In this part we want to find the biaxial strain in the (0001) plane at which the minimum direct gap of PBr3 (P6_3) reaches 4.916 eV, within 0.008 eV. To answer this we ran calculations with GLLB-SC in GPAW 26.7.0. The geometries were relaxed first, using r2SCAN+D3(BJ), and then kept fixed for these calculations. Our choice was restricted to the settings we could actually run, which were -1, -0.5, 0, +0.5 and +1 %.

At 0 %, the result is 4.901 eV. This is lower than we want, and we need a second point to see which way to go. At −1 % we get 4.844 eV. That step made things worse, so we turned around and ran +1 %, which gives 4.978 eV. Since the results at 0 % and +1 % are on either side of the target, the next run is at +0.5 %, in between. It gives 4.939 eV. Neither 0 % nor +0.5 % gets within the tolerance of the target, even though 4.916 eV lies between their results and no setting lies between them. The best we have is 0 % at 4.901 eV. Interpolating linearly gives an estimate of about +0.20 %.